Screening crystals of space group Fd-3m that contain tellurium for a target lattice parameter a

Using PBEsol in VASP, candidates from 9 crystals of space group Fd-3m that contain tellurium are calculated one after another to find a lattice parameter a of 11.2721 Å, within 0.0600 Å.

Already known for all candidates, the mean atomic mass is listed below.

| candidate | mean atomic mass (u) |
|---|---|
| LiSbTe2 | 95.97 |
| CdPbTe2 | 143.70 |
| HfTe2 | 144.56 |
| MgHgTe2 | 120.02 |
| TiTe2 | 101.02 |
| SnTe2 | 124.64 |
| ZrTe2 | 115.47 |
| CsTe2O6 | 53.79 |
| KTe2O6 | 43.37 |

The choice draws on earlier results for crystals of space group Fd-3m that contain tellurium: those with a higher mean atomic mass mostly show a larger lattice parameter a.

1. The first candidate is TiTe2, with a lattice parameter a of 10.7961 Å.
2. With the result too low, SnTe2 is chosen for its higher mean atomic mass of 124.64 u. It yields 11.3402 Å.
3. The last two results, joined by a straight line, point to a mean atomic mass near 121.68 u. Next is MgHgTe2, whose mean atomic mass of 120.02 u is closest, and it gives 11.9778 Å.
4. With MgHgTe2, the result moves away from the target, so the mean atomic mass cannot be all that matters. The search proceeds. With the result too high, ZrTe2 is chosen for its lower mean atomic mass of 115.47 u. It yields 11.2650 Å.

Here the search stops, since this crystal meets the target within the tolerance.